On the strain along [001] under uniaxial stress required for a given density of Hf3MoN2 (Amm2)

The aim is to find the strain along [001] under uniaxial stress at which the density of Hf3MoN2 (Amm2) equals 12.229 g/cm³, within a tolerance of 0.010 g/cm³. The calculations use PBE in Quantum ESPRESSO. The set of settings at which calculations were possible is limited to 0, +1.2, +2.4 and +3.6 %.

The first calculation, at 0 %, gives 12.464 g/cm³. The search has so far produced a value that is too high. As stretching a crystal usually lowers its density, the next run is made at +2.4 %, which returns 12.309 g/cm³. The last two results, joined by a straight line, indicate a setting of about +3.6 %. The next run uses the closest available value, +3.6 %, and gives 12.234 g/cm³. This meets the target: at +3.6 %, the value is 12.234 g/cm³.